This search runs through 13 crystals that contain iodine, one rev-vdW-DF2 calculation in VASP 6.6.1 at a time, until a formation energy of -0.6950 eV/atom, within 0.0400 eV/atom, turns up. The table below shows the volume per atom of every candidate, taken from earlier calculations.

```
candidate  structure  volume per atom (Å³)
CoNiPI          P3m1                 19.38
GeSnI2Br2        R3m                 34.75
HgAsI2N         Amm2                 31.99
CoNiAsI         P3m1                 20.35
CoNiSbI         P3m1                 22.43
SbAsS2I2      Pmc2_1                 28.48
Ge3SnI8         P3m1                 36.86
Sr3SnI8         P3m1                 44.02
TiMnI6            R3                 34.77
P4IN            P3m1                 20.03
CrPI             R3m                 22.29
Sb4PI           P4mm                 29.62
MnI2            C2/m                 32.66
```

For crystals that contain iodine, earlier results link the two properties in opposite directions: where the volume per atom is larger, the formation energy is mostly lower. That pattern steers the search.

The search starts with P4IN. Its formation energy is 0.2681 eV/atom. Too high. We turn to MnI2, whose volume per atom is larger at 32.66 Å³, and obtain -0.6750 eV/atom. This crystal fits the target, and the search finishes after two runs.